ZrSiO4 (R-3m): setting lattice parameter a by pressure

Target for ZrSiO4 (R-3m): lattice parameter a of 5.4916 Å, tolerance 0.0070 Å. The setting varied is pressure. Calculations use PET-OMat-S in UPET 0.3.1. Only 0, 2, 4 and 6 GPa are open for calculation.

At 0 GPa the result is 5.5481 Å.

Current result: too high. Because pressure usually shortens the lattice parameters, 2 GPa is the setting to try next. The run gives 5.4952 Å.

The target is met within tolerance after two runs. No further runs.